The task is to find which of 12 crystals of three elements has a transverse speed of sound of 2.7 km/s, to within 0.1 km/s. We work through the candidates one by one. The calculations use PBEsol in Quantum ESPRESSO.

Below is the mean nearest-neighbour distance of each candidate. These numbers are from earlier calculations.

```
candidate              mean nearest-neighbour distance (Å)
InB3P4 (P-4m2)                                      2.0523
In3Te2S (P-3m1)                                     2.9249
TiNb2C3 (Immm)                                      2.1846
SiGe2C (P-4m2)                                      2.1408
CoNiSi4 (P4/mmm)                                    2.3006
Li3NbS4 (P-43m)                                     2.3579
Hf3CdN4 (Pm-3m)                                     2.2735
SrMg3O4 (Pm-3m)                                     2.2811
CaSiO3 (R-3c)                                       1.7349
PtIrMo6 (Pm-3)                                      2.5382
Cs3KH4 (Pm-3m)                                      3.0655
ZrPdGe (half-Heusler)                               2.6370
```

Earlier results for crystals of three elements show a trend. Those with a larger mean nearest-neighbour distance mostly have a lower transverse speed of sound. I used this to choose the next candidate.

We start with CoNiSi4. The result is 4.1 km/s. Since the result is too high, we look for a larger mean nearest-neighbour distance. ZrPdGe has 2.6370 Å. Its result is 2.7 km/s. This is within the tolerance of the target. So this is the crystal we were looking for.